The question for BiSbSe3 (single layer) is which biaxial strain in its plane puts its band gap at 0.80 eV, allowing 0.01 eV either way. We find out with r2SCAN+D4 calculations in VASP 6.6.1. Calculations were possible only at 0, +0.75, +1.5 and +2.25 %.

At 0 %, the first calculation gives 0.93 eV. With the first run at an extreme setting and its value too high, every remaining setting lies on one side of it. Of these, we take +0.75 % next, and it gives 0.87 eV.

A straight line through the last two runs reaches the target at about +1.62 %. The nearest available setting is +1.5 %, which gives 0.80 eV. With this result inside the tolerance, we can stop the search.